Target minimum direct gap within a set of crystals that contain barium

Goal: find which of 13 crystals that contain barium has a minimum direct gap of 2.04 eV, within 0.20 eV. Candidates are calculated one at a time with PBE in VASP. Earlier calculations give the following formation energy for the candidates:

| candidate | structure | formation energy (eV/atom) |
|---|---|---|
| BaCaF4 | R-3m | -3.8483 |
| Ba3Ti2PbO9 | Cmmm | -2.6248 |
| BaMgSeO | Pm | -1.9925 |
| BaSnF6 | P2/m | -2.7526 |
| BaZr2SnO6 | P4/mmm | -2.8181 |
| BaCaLuAsO6 | F-43m | -2.5686 |
| BaSrZr2O6 | Cmmm | -3.2864 |
| BaPt2Te3 | P4_12_12 | -0.7762 |
| BaWO4 | I4_1/a | -2.6625 |
| Ba2TiPbO6 | Amm2 | -2.4000 |
| BaSr2MgSn2O8 | P-3m1 | -2.2190 |
| Ba2MgB6O12 | R-3 | -2.6644 |
| BaSr2Sn3O9 | Cmmm | -2.1827 |

In earlier results for crystals that contain barium, the minimum direct gap is mostly smaller where the formation energy is higher. This is used to pick candidates.

Run 1, BaPt2Te3: 0.77 eV.

Below target. The next candidate, BaMgSeO, has a lower formation energy of -1.9925 eV/atom and gives 1.92 eV.

This is the crystal that was looked for, and the search ends.